At which share of N replaced by As the mean nearest-neighbour distance of PtN2 (Pa-3) reaches 2.298 Å, within 0.040 Å, is determined below by a series of PET-OMAD-S calculations in UPET 0.3.1. The available runs are restricted to the settings 0, 25, 50, 87.5 and 100 %.

The initial run is made at 0 % and gives 1.633 Å. Because the initial run was made at the extreme setting and its value was too low, the search could continue in one direction only. At 25 % the value is 1.750 Å. The last step moved in the right direction but not far enough. The next run, at 87.5 %, goes further and gives 2.326 Å. The result agrees with the target of 2.298 Å within the tolerance, so no further run is needed. Interpolation between the runs places exactly 2.298 Å at about 84.5 %.